**Finding a given Debye temperature among crystals that contain indium**

Calculations with MACE-MPA-0+D3(BJ) in MACE 0.3.16 are used, one candidate at a time, to find which of 13 crystals that contain indium reaches a Debye temperature of 344.07 K, allowing 20.00 K.

Earlier calculations give the volume per atom of each candidate, as listed in the table below.

| candidate | volume per atom (Å³) |
|---|---|
| AlGa2InS6 (Cm) | 20.07 |
| Y2AlGaIn2N6 (Pm) | 11.94 |
| HfIn4Si2GeO14 (Cm) | 13.18 |
| GaIn3As3P (Amm2) | 26.55 |
| ScGaIn2O6 (R3) | 11.86 |
| Al2GaInCu4O8 (P2/m) | 11.33 |
| AlInO3 (R32) | 10.65 |
| Sc2AlGaIn2N6 (Pm) | 10.89 |
| InSb (zinc blende) | 34.75 |
| ScInCdO4 (R3m) | 13.94 |
| AlGaIn8Sb10 (Cm) | 33.44 |
| In4Sb3P (P-43m) | 32.30 |
| Al4InSb4P (I-4) | 27.61 |

For crystals that contain indium, earlier calculations indicate that where the volume per atom is larger, the Debye temperature is mostly lower. This trend steers the search.

First to be calculated is In4Sb3P, which comes out at 186.70 K. To bring the result up, a crystal with a smaller volume per atom is needed, and AlGa2InS6, with a volume per atom of 20.07 Å³, gives 347.34 K. The result lies within the allowed deviation from the target, and this crystal ends the search.